The biaxial strain in the (111) plane is varied until the in-plane stress of AlRu (CsCl type) equals 3.5 GPa to within 0.7 GPa. Each run is a calculation with PBEsol in CP2K. Calculations are available only at the following settings: -1.5, -0.75, +0.75 and +1.5 %.

An initial calculation at +1.5 % yields 6.3 GPa.
At this stage the result is too high. It is known that more stretching needs more tensile stress. The search therefore moves to −0.75 %, where the calculated value is −3.4 GPa.
On a linear estimate from the last two runs, the target lies near +0.85 %. The closest setting available is +0.75 %, and the result there is 3.2 GPa.
This result is within the tolerance, and the search ends after three runs.